Which thickness of a film with (11-20) faces gives Hg2SeS (P3m1) a band gap of 1.128 eV, within 0.050 eV? Runs with PBEsol in GPAW are carried out until this is settled. The calculations use structures that had previously been relaxed with r2SCAN. Each run must use one of the following settings: 4.2, 6.4, 8.5 and 10.6 Å.

A first calculation is made at 4.2 Å. The result is 1.483 eV. An initial value above the target, obtained at the limit of the range, left settings on only one side to try. Next was 8.5 Å: 0.856 eV. Since the results at 4.2 Å and 8.5 Å enclose the target, 6.4 Å is chosen next. The value there is 1.104 eV. Since this is within the tolerance, the search is complete.